Crystals that contain cobalt screened for a target Debye temperature

We seek, among 13 crystals that contain cobalt, a crystal with a Debye temperature of 184 K. A deviation of 20 K is accepted. Each candidate is calculated separately with PET-OMat-S, using UPET.

For each candidate, the volume per atom has already been calculated. We collect these values here.

| candidate | structure | volume per atom (Å³) |
|---|---|---|
| FeCoB | Amm2 | 8.9 |
| TiAlCoPt | Pmmm | 14.0 |
| FeCoPd2 | P4/mmm | 13.5 |
| FeCo6Pd | Pmm2 | 11.4 |
| HfCoNi | Imma | 13.6 |
| ZnCr4CoO8 | F-43m | 10.9 |
| MnCoTe2 | P-3m1 | 20.0 |
| Co5NiP3 | Amm2 | 10.7 |
| In6CoCu2Ag3 | P2/m | 21.0 |
| Hf2CoPd | Heusler | 17.1 |
| Ti3CoSi4 | Pm | 14.1 |
| Fe6CoNi2Pd2Pt | Cm | 12.6 |
| Li2VCo3O8 | R3m | 9.5 |

Earlier results for crystals that contain cobalt show a pattern. Those with a larger volume per atom mostly have a lower Debye temperature. This guides the choice of candidates.

The search starts with Ti3CoSi4, which gives 538 K. Too high. We move to a larger volume per atom and select In6CoCu2Ag3, with 21.0 Å³. There the value is 197 K. With this result the target is met. The search ends here.